We have 12 crystals that contain rubidium and want one whose density is 4.9 g/cm³, give or take 0.2 g/cm³. We calculate the density for one candidate after another with PET-MAD-S 1.6 in UPET 0.3.1. We start with what we have, the mean atomic mass of every candidate:

\begin{tabular}{lrr}
\hline
candidate & structure & mean atomic mass (u) \\
\hline
RbKY2Cd2As4 & Cm & 83 \\
CsRbCl2 & P4/mmm & 72 \\
Rb3KBi8 & P-4m2 & 164 \\
RbZnBr3 & P6\_3/mmc & 78 \\
CsRbPb2I6 & P4/mmm & 139 \\
Rb2MgZnH6 & Fm-3m & 27 \\
RbClF2 & R-3m & 40 \\
RbMg2AsS & I-4m2 & 48 \\
RbK2BiCl6 & Fm-3m & 59 \\
Rb2GaAuBr6 & Fm-3m & 92 \\
RbAu & CsCl type & 141 \\
CsRbPtI6 & F-43m & 131 \\
\hline
\end{tabular}

If we look at earlier results for crystals that contain rubidium, a higher mean atomic mass mostly comes with a higher density. We choose the next candidate with that in mind.

First up is CsRbCl2. It comes out at 3.6 g/cm³. Too low. We move to a higher mean atomic mass and take Rb2GaAuBr6, whose mean atomic mass is 92 u. It gives 4.9 g/cm³. That matches what we want, so this crystal is our answer.